A screen of crystals that contain aluminium for a chosen formation energy

We have 12 crystals that contain aluminium. We want one whose formation energy is -0.59 eV/atom, give or take 0.10 eV/atom. The formation energy comes from PBEsol calculations in VASP, one crystal after another. Earlier calculations give the mean nearest-neighbour distance of each candidate:

| candidate | mean nearest-neighbour distance (Å) |
|---|---|
| Nb3Al7Ru2 (Fmmm) | 2.72 |
| AlInSe3 (C2/m) | 2.54 |
| Al4SbAsN2 (P3m1) | 2.17 |
| Al3Co4SiGe4 (I-42m) | 2.38 |
| Al2PN (Pmn2_1) | 2.02 |
| AlBAs2 (Cm) | 2.18 |
| YAl2Ga3N6 (P3m1) | 1.95 |
| Sc2AlInO6 (R3) | 1.98 |
| LiAlO2 (Pna2_1) | 1.82 |
| AlCd2AgO4 (P2/m) | 2.10 |
| TaAlIr2 (P4/mmm) | 2.64 |
| NbAl10W (P312) | 2.75 |

Earlier results for crystals that contain aluminium show that a larger mean nearest-neighbour distance mostly goes with a higher formation energy. This guides the choice. We calculate AlCd2AgO4 first. It gives -1.34 eV/atom. Below the target. Next candidate: Al3Co4SiGe4, with a larger mean nearest-neighbour distance of 2.38 Å. Result: -0.31 eV/atom. Too high. We move to a smaller mean nearest-neighbour distance and pick AlBAs2, whose mean nearest-neighbour distance is 2.18 Å. This gives 0.13 eV/atom. For AlBAs2, the value moved the wrong way. The mean nearest-neighbour distance alone does not decide the result. We continue. Since the result is too high, we choose a crystal with a smaller mean nearest-neighbour distance. This is Al4SbAsN2, at 2.17 Å. Its result is -0.55 eV/atom. So the search ends with this crystal, close enough to -0.59 eV/atom.